**Setting the pressure to obtain a given lattice parameter c for Ta2Nb3N5 (C2/m)**

Calculations with r2SCAN in the unnamed code locate the pressure at which the lattice parameter c of Ta2Nb3N5 (C2/m) comes to 7.6695 Å, accepting a deviation of 0.0060 Å. We compute this quantity only at 0, 4, 8, 12 and 16 GPa.

The search begins at 16 GPa, which yields 7.5437 Å. The value so far is too low. Since pressure usually shortens the lattice parameters, the next run uses 8 GPa, which gives 7.6036 Å. A linear estimate from the last two runs puts the target near −0.8 GPa, so we run at 0 GPa, the closest available setting, and obtain 7.6702 Å. With this value inside the tolerance around the target of 7.6695 Å, the search concludes.

We summarize all of these runs below, in the order in which they were made.

```
pressure (GPa)   c (Å)
16              7.5437
8               7.6036
0               7.6702
```